### Which of the crystals that contain yttrium reaches the target effective hole mass

We ask which of 10 crystals that contain yttrium has an effective hole mass of 2.010 mₑ, within 0.050 mₑ, and calculate the effective hole mass one candidate at a time with PBE in Quantum ESPRESSO.

The following table collects the minimum direct gap of the candidates, taken from earlier calculations.

| candidate | structure | minimum direct gap (eV) |
|---|---|---|
| YNbO4 | P-4m2 | 2.09 |
| YScAl2O6 | P4/mmm | 2.10 |
| YAlN2 | R-3m | 2.14 |
| YAlGaN3 | P2_1 | 2.59 |
| LaY2ScO6 | R3 | 4.48 |
| Y2AlGaIn2N6 | Pm | 1.37 |
| Na2LaYO4 | C2/m | 3.98 |
| YGaN2 | R-3m | 1.71 |
| Y2ZnO4 | R3m | 2.33 |
| LaYCu2O4 | C2/m | 2.63 |

Earlier results for crystals that contain yttrium show that those with a larger minimum direct gap mostly have a larger effective hole mass. This guides the choice of candidates.

The first candidate is YScAl2O6, and its effective hole mass comes out as 0.706 mₑ. Since the value lies below the target, we choose a larger minimum direct gap and calculate LaY2ScO6 (4.48 eV), which gives 2.015 mₑ. This crystal is the one the search looks for, so it ends here.